Searching crystals of space group Cm for a chosen density

Which of 12 crystals of space group Cm has a density of 15.50 g/cm³, within 0.30 g/cm³? The density is calculated with PET-OMat-S in UPET 0.3.1, one candidate at a time.

The mean atomic mass of each candidate is known in advance, as the table shows:

```
candidate   mean atomic mass (u)
YAl2N3                        31
SiSn4Pb3                     141
TaW5N6                        99
Mg4CdO5                       29
Si2GeC5                       24
Sc2Ge2Te4S                    86
AlGa4As5                      68
Si3Ge4Sn                      62
Ge4SnTe4S                     95
In4SbP3                       84
TaNb2P3                       77
CrCo10W                       69
```

In earlier results for crystals of space group Cm, those with a higher mean atomic mass mostly had a higher density. This rule shapes which candidate comes next.

The search opens with In4SbP3. Its density is 4.86 g/cm³. This is below the target. A candidate with a higher mean atomic mass should help, and TaW5N6 has one, at 99 u. Its result is 15.65 g/cm³. This crystal matches 15.50 g/cm³ closely enough. The search is over.